**Finding the biaxial strain in the (001) plane that gives Zr2HfTiO8 (I-42m) a chosen density**

We look for the biaxial strain in the (001) plane that brings the density of Zr2HfTiO8 (I-42m) to 6.806 g/cm³ within 0.010 g/cm³, using PBEsol in the unnamed plane-wave code. Only 0, +0.75, +1.5 and +2.25 % are available as settings for the runs.

The search begins at 0 %, which gives 6.838 g/cm³.

We know that stretching a crystal usually lowers its density. With the current value too high, this points to +0.75 %, which yields 6.766 g/cm³. We find no setting that satisfies the tolerance. The target 6.806 g/cm³ falls between the results of the adjacent settings 0 % and +0.75 %. The nearer one is 0 %, at 6.838 g/cm³, and a straight line through both results crosses the target at about +0.33 %.